Among 11 crystals that contain selenium, a crystal is sought whose band gap lies within 0.08 eV of 1.89 eV. The band gap is obtained candidate by candidate from HSE06 calculations in VASP. Before the present calculations, r2SCAN had been used to relax the crystal structures.

The table below gives the known mean atomic mass for every candidate.

| candidate | structure | mean atomic mass (u) |
|---|---|---|
| Zn2Pb2SeS3 | P3m1 | 90.04 |
| Al3AuAs2Se2 | P-4m2 | 73.21 |
| ZnHgTeSe | P3m1 | 118.14 |
| Ag3PSe4 | Pmn2_1 | 83.81 |
| Al2CuAsSe2 | I-4m2 | 58.40 |
| Hg3SeS2 | Cm | 124.14 |
| BeCd2Se3 | Cc | 78.46 |
| Hg3Pb3Se4S2 | P4mm | 133.61 |
| BeAg2SnSe4 | I-42m | 82.42 |
| Mg2SeS | P-4m2 | 39.91 |
| HfTiSe4 | P2_1/m | 90.37 |

For crystals that contain selenium, a higher mean atomic mass has mostly been accompanied by a smaller band gap in earlier results. This relation is used to direct the search.

1. The first candidate is Hg3Pb3Se4S2, whose band gap comes out as 0.00 eV.
2. As the value is too low, the search moved to a lower mean atomic mass, taking Ag3PSe4 (83.81 u). The outcome was 1.46 eV.
3. A linear estimate from the last two results suggests a mean atomic mass of roughly 69.14 u. The closest remaining candidate is Al3AuAs2Se2, with 73.21 u, whose calculation yielded 1.51 eV.
4. The result lies below the target. Accordingly, Al2CuAsSe2 was selected, whose mean atomic mass of 58.40 u is lower. Its calculation yielded 1.84 eV.

This crystal meets the requirement, and the search is accordingly closed.